Finding which of the crystals that contain potassium reach a wanted elastic constant C13

This section asks which of 12 crystals that contain potassium reaches an elastic constant C13 of 75 GPa, to within 4 GPa. Candidates are calculated one by one with SevenNet-l3i5 in SevenNet.

The formation energy of each candidate is known from earlier calculations. The following table lists these values.

```
candidate	formation energy (eV/atom)
KScSiO4 (P6_3)	-2.8830
K2LiOs2O6 (R-3)	-1.2621
KBiO2 (R-3m)	-1.3135
K2ReCl2F4 (P4/mmm)	-1.6971
KInSe2 (R-3m)	-0.8683
KLaTa2O6 (P4/mmm)	-2.7828
KCuCl2 (P4/mmm)	-0.9127
K5CuSe3 (P-62m)	-0.9138
RbKNb2O6 (P4/mmm)	-2.3908
KLaHf2O6 (P4/mmm)	-3.2964
CsKSn2Br6 (P4/mmm)	-1.2821
K5AgSe3 (P-62m)	-0.9027
```

Among crystals that contain potassium, a higher formation energy mostly goes with a lower elastic constant C13, as earlier results show. The search uses this to choose the next candidate.

1. The search starts with K5AgSe3, which gives 3 GPa.
2. A result that is too low calls for a lower formation energy. The candidate KLaTa2O6 has -2.7828 eV/atom. It yields 98 GPa.
3. A straight line through the last two points indicates a formation energy of about -2.3276 eV/atom, and RbKNb2O6, whose formation energy of -2.3908 eV/atom is the nearest among the rest, returns 73 GPa.

The target was 75 GPa, and this result lies within the tolerance. This crystal is therefore the one that was sought.